Selecting from crystals that contain sulfur by band gap

This search goes through 8 crystals that contain sulfur, calculating the band gap of each in turn with PBE0@PBE in GPAW, until one reaches 4.021 eV within 0.070 eV. All crystal structures had been relaxed with PBEsol before these calculations.

Already known for every candidate is its mean atomic mass, given here.

\begin{tabular}{lr}
\hline
candidate & mean atomic mass (u) \\
\hline
Mg3Zn6Cd3Se4S8 (Cm) & 57 \\
CsTlP2S6 (Imm2) & 59 \\
Pb4TeS3 (Cm) & 132 \\
Al2GaInS6 (P-3m1) & 43 \\
Mg2Zn4Te3S3 (P3m1) & 66 \\
ZnS (wurtzite) & 49 \\
Zn4TeS3 (Cm) & 61 \\
BPS4 (I-4) & 28 \\
\hline
\end{tabular}

For crystals that contain sulfur, a higher mean atomic mass has mostly gone with a smaller band gap in earlier results. The choice is guided by that.

With Pb4TeS3 as the starting point, the result is 1.851 eV.

With the value too low, CsTlP2S6 is tried next for its lower mean atomic mass of 59 u. Result: 3.522 eV.

Linear estimate: a mean atomic mass near 37 u. The closest remaining candidate is Al2GaInS6 at 43 u, which yields 2.449 eV.

Contrary to the rule of thumb, Al2GaInS6 takes the result away from the target, showing that mean atomic mass is not the whole story. Searching continues. With the value too low, BPS4 is tried next for its lower mean atomic mass of 28 u. Result: 3.981 eV.

That matches the target of 4.021 eV, so this is the crystal the search was looking for. Total: four runs.